One candidate at a time, HSE06 calculations in the unnamed plane-wave code give the minimum direct gap of 12 crystals that contain aluminium, with the aim of reaching 0.9 eV within 0.1 eV. All structures used here had first been relaxed with PBEsol. Each candidate's mean atomic mass is known beforehand and is shown in the following table.

```
candidate,structure,mean atomic mass (u)
Al2B4AsP5,Pmm2,27
AlGa5Sb6,P3m1,92
Al2GaIn2As5,R3m,73
LiAlCo4Se8,F-43m,64
AlInCu2O4,C2/m,42
Al2GaInS6,Cm,43
AlIn5Sb4As2,Cm,103
Ba4AlGa3Si4H4,P3m1,56
Al2Ga3Sb5,R3m,87
SrHfAl2O6,P4/mmm,42
Al5B2Sb2As5,R3m,55
Ba2NbAlO6,P4/mmm,49
```

Since earlier results for crystals that contain aluminium show that those with a higher mean atomic mass mostly have a smaller minimum direct gap, the mean atomic mass of each candidate offered a guide to where its minimum direct gap would lie.

1. Al2GaInS6 is calculated first. Its minimum direct gap is 2.1 eV.
2. With the value too high, a candidate with a higher mean atomic mass follows. Al2GaIn2As5, whose mean atomic mass is 73 u, gives 1.0 eV.

The search ends here, as this crystal is the one that was looked for.